Which of 11 crystals of space group P31m has a mean nearest-neighbour distance of 2.55 Å within 0.01 Å? Candidates are calculated one at a time with PBE+D3(BJ) in the unnamed code.

Known mean atomic mass for all candidates:

| candidate | mean atomic mass (u) |
|---|---|
| Zn6As3BrCl2 | 63.99 |
| Pt6Te6SeS5 | 120.85 |
| Zn6Bi3BrCl2 | 97.50 |
| Hf3Sn3Te5SeS6 | 100.05 |
| Ga9In3TeSe2S9 | 64.42 |
| Hf3SeS5 | 86.08 |
| Al5GaTl6Se9S3 | 93.24 |
| Hf3Se5S | 106.93 |
| Zn6P3BrCl2 | 53.00 |
| Zn6Sb3BrCl2 | 75.70 |
| Ta5NbSe3O9 | 76.59 |

Among crystals of space group P31m, mean atomic mass and mean nearest-neighbour distance mostly rise together in earlier results: a higher mean atomic mass goes with a larger mean nearest-neighbour distance. The search uses this.

The search starts with Pt6Te6SeS5, which gives 2.57 Å.

Since the value exceeds the target, Hf3Se5S is chosen next for its lower mean atomic mass of 106.93 u. Result: 2.61 Å.

The rule of thumb fails for Hf3Se5S, whose result moved away from the target. The mean atomic mass is not the sole influence. Further candidates follow. To bring the value down, a crystal with a lower mean atomic mass is taken: Zn6Bi3BrCl2, at 97.50 u. Its result is 2.65 Å.

The value for Zn6Bi3BrCl2 is further from the target than before, which the rule of thumb does not predict. Other factors besides the mean atomic mass apply, and the search proceeds. Since the value exceeds the target, Hf3SeS5 is chosen next for its lower mean atomic mass of 86.08 u. Result: 2.55 Å.

This crystal satisfies the requirement, so no further candidates are checked. Total: four runs.